I searched for the biaxial strain in the (100) plane that gave ZnCdW2O8 (P2) a density of 7.993 g/cm³ within 0.009 g/cm³, calculating each setting with PBEsol+U in VASP. The set of settings open to calculation was -0.8, 0, +0.8 and +1.6 %, and nothing else.

At +1.6 %, the first result was 7.870 g/cm³. With the result too low, I used the fact that stretching a crystal usually lowers its density to pick the side of the next step. +0.8 % gave 7.932 g/cm³.

Drawing a straight line through the last two results put the target at roughly +0.01 %, so I ran the closest available setting, 0 %. It gave 7.995 g/cm³. With that run inside the tolerance, the search was complete after three runs.